We want to know at which biaxial strain in the (10-10) plane the density of C (P6_3/mmc) reaches 3.689 g/cm³, within 0.020 g/cm³. We answer this with PBE calculations in VASP. Runs are available at -4.5, -3, -1.5 and 0 % and at no other settings.

We begin at -4.5 % and obtain 3.805 g/cm³. The value obtained so far is too high. Since stretching a crystal usually lowers its density, the next run uses -1.5 %, which gives 3.590 g/cm³. Drawing a straight line through the last two points puts the target near -2.9 %. We run the closest available setting, -3 %, and obtain 3.696 g/cm³. The result is close enough to the target of 3.689 g/cm³, and no further runs are needed.